### Screening crystals that contain silicon for effective electron mass

Which of 11 crystals that contain silicon has an effective electron mass of 0.811 mₑ, to within 0.050 mₑ? The effective electron mass is obtained candidate by candidate from PBE calculations in CP2K. The calculations start from structures that had already been relaxed with PBEsol. The band gap of every candidate is known from earlier calculations and is given in the following table.

| candidate | band gap (eV) |
|---|---|
| HfSiGe4N8 (C2/m) | 1.02 |
| MgZnSi2O6 (R3) | 4.64 |
| Hf3Si3N8 (C2) | 1.81 |
| Mg2SiSnN4 (Pc) | 2.22 |
| SiGe2Sn3N8 (Pm) | 1.17 |
| Hf3SiO8 (I-42m) | 4.68 |
| Si3SnO8 (Fmm2) | 3.56 |
| SiSn3O8 (C2/m) | 1.20 |
| Si6GeC7 (R3m) | 1.77 |
| ZrSi2O6 (C2) | 5.34 |
| TiSi4GeN8 (Pm) | 2.05 |

In earlier work on crystals that contain silicon, crystals with a larger band gap were mostly found to have a larger effective electron mass. The search uses this tendency to select candidates.

The initial calculation, for SiSn3O8, yields 0.210 mₑ. As the result falls short of the target, the next candidate has a larger band gap. This is Si3SnO8, at 3.56 eV, which gives 0.806 mₑ. This crystal thus meets the target of 0.811 mₑ within the tolerance and ends the search after two runs.